## Pd6Si2Ge (P-62m): solving for the thickness of a film with (10-10) faces at a wanted mean nearest-neighbour distance

Target: mean nearest-neighbour distance of Pd6Si2Ge (P-62m) equal to 2.426 Å within 0.002 Å, varying thickness of a film with (10-10) faces. Method PBEsol, code VASP. The setting can only take the values 5.7, 11.3, 17 and 22.7 Å.

Starting at 11.3 Å gives 2.406 Å. The value is below target. To find the direction, a second run at 5.7 Å gives 2.393 Å. Since the last step went away from the target, a run at 17 Å on the other side gives 2.427 Å. The target was 2.426 Å, and this result is within the tolerance, which ends the search.

For reference, here are the runs in the sequence they were done.

| thickness (Å) | mean nearest-neighbour distance (Å) |
|---|---|
| 11.3 | 2.406 |
| 5.7 | 2.393 |
| 17 | 2.427 |